# Screening crystals that contain sodium by formation energy

Calculations with PBE in CP2K are run on one candidate at a time to find which of 14 crystals that contain sodium has a formation energy of -1.687 eV/atom, within 0.100 eV/atom. The following table lists the candidates together with their volume per atom, which earlier calculations had already provided.

```
candidate,structure,volume per atom (Å³)
KNaPb7,P3m1,36.384
NaRhO2,R-3m,11.284
NaTaGeO5,C2/c,13.229
Na2Li2TeO,R-3m,21.065
Na2NiO2,I4/mmm,19.549
Na3Li2F5,I4/mmm,11.545
Na2AlGaSi4O12,C2,10.678
NaLaZrTiO6,P2/m,12.894
NaInTe2,I4/mcm,32.846
NaNbO3,R3c,12.513
NaAsF4,Cmmm,15.199
NaHF2,R-3m,12.771
NaAgSn,P6_3/mmc,23.314
NaLaHfTiO6,F-43m,12.719
```

In earlier results for crystals that contain sodium, a higher formation energy mostly appears together with a larger volume per atom, and the search used this relation to decide which candidates to calculate.

The search begins with Na2AlGaSi4O12, and the calculation gives -2.552 eV/atom.

Being below the target, this calls for a larger volume per atom. The next candidate is therefore Na2NiO2, whose volume per atom of 19.549 Å³ leads to -1.137 eV/atom.

According to a linear estimate based on the last two results, a volume per atom of about 16.101 Å³ should meet the target. Of the remaining candidates, NaAsF4 lies closest at 15.199 Å³, and the calculation returns -2.187 eV/atom.

For this search, the expected volume per atom lay between 15.199 Å³ and 19.549 Å³, as indicated by the results so far and by the rule used to choose candidates. Since no untried candidate has a volume per atom in that window, the search was ended there. The closest value came from NaAsF4, at -2.187 eV/atom.